## Finding the pressure that gives WMoP2Br2 (P-6m2) a prescribed mean nearest-neighbour distance

The question to be answered is at which pressure the mean nearest-neighbour distance of WMoP2Br2 (P-6m2) reaches 2.5428 Å, within 0.0004 Å. It is answered by calculations with rev-vdW-DF2 in VASP. It is assumed that runs are possible at 0, 0.5, 1 and 2 GPa and at no other settings.

First, the calculation is carried out at 0 GPa. The result is 2.5512 Å. It is known that pressure usually brings the atoms closer together. With the current value too high, the setting is therefore moved to 1 GPa, and 2.5468 Å is obtained.

A straight-line estimate from the last two runs gives approximately 1.91 GPa. The nearest possible setting, 2 GPa, is taken, and a value of 2.5427 Å results. The result agrees with the target within the tolerance, so the search is stopped after three runs.